The target is a defect formation energy of 1.20 eV within 0.20 eV. Candidates are 12 point defects in crystals that contain niobium, calculated successively with PBEsol in Quantum ESPRESSO.

Each candidate's maximum shift of a host atom, taken from earlier calculations, is listed in the table.

| candidate | crystal structure | defect | max. shift of a host atom (Å) |
|---|---|---|---|
| NbRe3Te4S4 | R3m | Te vacancy (next to 3 Re), cell of 23 atoms | 0.07 |
| Ti2NbMoN4 | P-3m1 | Mo vacancy, cell of 31 atoms | 0.17 |
| Li7NbO6 | R3 | Li vacancy (site 2 of 3), cell of 27 atoms | 0.39 |
| TaNbS2F4 | P4/mmm | Nb vacancy, cell of 31 atoms | 0.18 |
| TaNb3N4 | C2 | Ta vacancy, cell of 31 atoms | 0.17 |
| Nb2PC | P6_3/mmc | C vacancy, cell of 31 atoms | 0.05 |
| YNbMo4 | F-43m | Nb-on-Y antisite, cell of 24 atoms | 0.03 |
| Ta2NbVC4 | Pmm2 | Nb-on-C antisite (site 4 of 4), cell of 32 atoms | 0.67 |
| TiNbCN | P4/mmm | Ti-on-Nb antisite, cell of 32 atoms | 0.03 |
| NbAlO4 | P2_12_12 | O vacancy (next to 1 Al and 2 Nb), cell of 23 atoms | 0.35 |
| TiNbN2 | I4_1/amd | N vacancy, cell of 31 atoms | 0.05 |
| NbGe2 | P6_222 | Ge vacancy, cell of 26 atoms | 0.17 |

Earlier results for point defects in crystals that contain niobium show that a larger maximum shift of a host atom mostly goes with a higher defect formation energy, which guides the choice. The Ti-on-Nb antisite in TiNbCN is tried first, with a defect formation energy of -0.99 eV. To raise the result, the next candidate has a larger maximum shift of a host atom: the Nb vacancy in TaNbS2F4 at 0.18 Å, yielding 1.90 eV. This is too high, so a crystal with a smaller maximum shift of a host atom follows: the Te vacancy in NbRe3Te4S4 (0.07 Å), giving 2.67 eV. The Te vacancy in NbRe3Te4S4 departs from the expected trend, moving away from the target. Factors beyond the maximum shift of a host atom matter, and the search continues. Since the value lies above the target, we turn to the C vacancy in Nb2PC, whose maximum shift of a host atom is smaller at 0.05 Å. It gives 1.33 eV. This crystal fulfils the requirement, and the search is complete after four runs.